Searching among crystals that contain titanium for a given band gap

The search looks among 10 crystals that contain titanium for one with a band gap of 2.11 eV, to within 0.08 eV. Candidates are calculated one after the other with PBEsol in VASP. All structures used here had previously been relaxed with r2SCAN.

For each candidate, the mean atomic mass is already known:

| candidate | mean atomic mass (u) |
|---|---|
| Hf2Ti3NbC6 (C2/m) | 55.46 |
| CaTiO3 (Cmcm) | 27.19 |
| KLaTi2O6 (Pmm2) | 36.97 |
| SrTi2PbO6 (P4/mmm) | 48.65 |
| SrTiO3 (cubic perovskite) | 36.70 |
| TiMo7 (C2/m) | 89.94 |
| Ti4Mo2CN (P-3m1) | 51.17 |
| BaCa2Ti3O9 (Cmmm) | 33.67 |
| Ti4Al2CN (P-3m1) | 33.93 |
| CaTiO3 (cubic perovskite) | 27.19 |

Earlier results for crystals that contain titanium show that those with a higher mean atomic mass mostly have a smaller band gap. This guides the choice of the next candidate. The first candidate is BaCa2Ti3O9, with a band gap of 1.75 eV. To bring the value up, a crystal with a lower mean atomic mass is chosen: CaTiO3 (Cmcm), at 27.19 u. It gives 2.08 eV. This crystal is the one that was looked for, so the search ends after two runs.